### Searching crystals that contain oxygen for a chosen degree of spin polarisation near the Fermi level

So here's the problem: of 11 crystals that contain oxygen, which one has a degree of spin polarisation near the Fermi level of 33 %, to within 4 %? We'll compute the degree of spin polarisation near the Fermi level one candidate at a time, with AM05 in SIESTA. The table below lists the mean nearest-neighbour distance for every candidate, taken from earlier calculations.

| candidate | mean nearest-neighbour distance (Å) |
|---|---|
| Ba2TaRuO6 (Fm-3m) | 2.1703 |
| TaRuSn2O6 (Pmm2) | 2.0360 |
| BeNiO2 (P3m1) | 1.7129 |
| FeRuBi2O6 (C2/m) | 2.0304 |
| TiBO3 (R-3c) | 1.5216 |
| VBO3 (R-3c) | 1.5131 |
| Ti2FeRuO6 (R3) | 1.9442 |
| Al2RuBiO6 (R3) | 1.9462 |
| FeRuBi2O6 (R3) | 2.0797 |
| BaCaRu2O6 (Imm2) | 2.0800 |
| BaSrRu2O6 (Imm2) | 2.1066 |

Earlier results for crystals that contain oxygen show that those with a larger mean nearest-neighbour distance mostly have a lower degree of spin polarisation near the Fermi level. That gives us a way to choose the next candidate.

We start with VBO3, and its degree of spin polarisation near the Fermi level comes out at 100 %. Too high. We go to a larger mean nearest-neighbour distance and take Ti2FeRuO6, whose mean nearest-neighbour distance is 1.9442 Å. That gives 93 %. We're over the target, so the next candidate should have a larger mean nearest-neighbour distance. Ba2TaRuO6 has 2.1703 Å, and it comes out at 32 %. That meets the target of 33 % within the tolerance, so this crystal is the answer. The search took three runs.